## Searching among crystals that contain indium for a given minimum direct gap

Among 14 crystals that contain indium, we look for one whose minimum direct gap comes to 3.820 eV, allowing 0.100 eV. The minimum direct gap is obtained with HSE06@PBE in GPAW 26.7.0, candidate by candidate. The structures used here are those obtained from a preceding relaxation with PBEsol.

The table below lists the mean atomic mass of each candidate, which is already known.

```
candidate    structure  mean atomic mass (u)
InBSbP            P3m1                    70
Ga3In5N8          Cmm2                    56
AlIn3O6             R3                    47
Al3Ga2InAs6         Pm                    65
GaIn5As2P4          P1                    76
Al2InP3           P3m1                    44
GaInB2N4          P3m1                    33
In4GeO8           C2/m                    51
InAlN2           P-4m2                    42
MgGaInO4          Imma                    39
Al2GaInP4         Amm2                    45
Hf2In2O7          C2/m                    64
AgInTe2          I-42d                   119
Al2InP3             Cm                    44
```

Among crystals that contain indium, a higher mean atomic mass has mostly gone together with a smaller minimum direct gap in earlier results, and the search makes use of this.

The first candidate is AlIn3O6, whose minimum direct gap comes out at 3.445 eV.

Since the value falls short of the target, the search moves to MgGaInO4, whose mean atomic mass of 39 u is lower. Its result is 3.781 eV.

This crystal is the one sought, and the search ends after two runs.